## Determination of the strain along [111] under uniaxial stress that gives HgTe (zinc blende) a specified mean nearest-neighbour distance

The task is to determine the strain along [111] under uniaxial stress at which the mean nearest-neighbour distance of HgTe (zinc blende) reaches 2.7869 Å, within 0.0006 Å. This is addressed by calculations with Stillinger-Weber in LAMMPS. Calculations are available only at the following settings: -1, 0, +1 and +2 %.

At 0 %, the initial run gives 2.7973 Å. At this stage the result is too high. It is known that stretching a crystal usually moves its atoms apart. The search therefore moves to -1 %, where the value is 2.7873 Å. This satisfies the tolerance, and the search is concluded.